What biaxial strain in the (111) plane puts the density of HfOs (CsCl type) at 17.882 g/cm³? Within 0.040 g/cm³ is good enough. We try settings one by one with rev-vdW-DF2 in CP2K. We can't pick any setting we like. We can run at -2, -1, 0, +1 and +2 %, and only there.

We start at 0 %. That gives 18.122 g/cm³. The last value was too high. We know stretching a crystal usually lowers its density. That tells us the side to search. +2 % is next, and it gives 17.686 g/cm³. A linear estimate from the last two runs says about +1.1 %. Closest available is +1 %. It gives 17.908 g/cm³. That is within the tolerance. We stop here.